### Setting the mean nearest-neighbour distance of LaBi (rock salt) by varying the share of Bi replaced by Sb

The question is which share of Bi replaced by Sb gives LaBi (rock salt) a mean nearest-neighbour distance of 3.318 Å, with a tolerance of 0.003 Å. PET-OMat-S calculations in UPET settle it. The available settings are 0, 25, 50, 75 and 100 %. No other setting can be run.

A first run at 50 % yields 3.303 Å.

That is too low, and one run does not show which way to go, so a second run follows at 75 %. It gives 3.289 Å.

By a straight line through the last two runs, the target lies at about 23 %. Taking the nearest setting, 25 %, the result is 3.317 Å.

This is within the tolerance. The search is complete after three runs.